We look for the strain along [001] under uniaxial stress at which HfN (rock salt) has a Fermi velocity of 10.736 ×10⁵ m/s. A deviation of up to 0.009 ×10⁵ m/s is accepted. The calculations use RPBE in SIESTA. Runs can be carried out at -3, -2, -1 and 0 % and at no other settings.

The first run is at 0 %. It gives 10.633 ×10⁵ m/s. The first run was made at a setting at one end of the range, and its value was too low, so only settings on one side remain. The next run therefore uses -2 %, which gives 10.732 ×10⁵ m/s. This value is close enough to 10.736 ×10⁵ m/s. The search ends after two runs.